To find the biaxial strain in the (001) plane giving TiSi3C4 (P-4m2) a mean nearest-neighbour distance of 1.9049 Å (tolerance 0.0020 Å), a series of PBE calculations was carried out in GPAW 26.7.0. Results can only be obtained for -2, -1, 0, +1 and +2 %.

At +1 %, the first calculation gives 1.9287 Å. At this stage the result is too high. It is known that stretching a crystal usually moves its atoms apart, so the search moved to -1 %, which gave 1.9131 Å.

The last two runs, joined by a straight line, reach the target at approximately -2.1 %. The next run is therefore at -2 %, which gives 1.9054 Å. This meets the target within the tolerance, so the search is complete after three runs.